At which strain along [11-20] under uniaxial stress does the transverse strain of BaSi2 (CdI2 type) come to 0.49 %, within 0.05 %? The following runs with vdW-DF-C09 in SIESTA settle this. Only the settings -1.6, -0.8, +0.8 and +1.6 % can be used for runs.

The first run, at +1.6 %, gives -0.49 %. So far the result is too low, and a crystal that is stretched in one direction usually shrinks across it. The search therefore moves to +0.8 %, on the side that corrects this, and obtains -0.24 %. Drawing a straight line through the last two results, we expect the target near -1.54 %. We run the closest available setting, -1.6 %, and get 0.51 %. Since this is close enough to 0.49 %, within the tolerance, no further runs are needed. The search took three runs in total.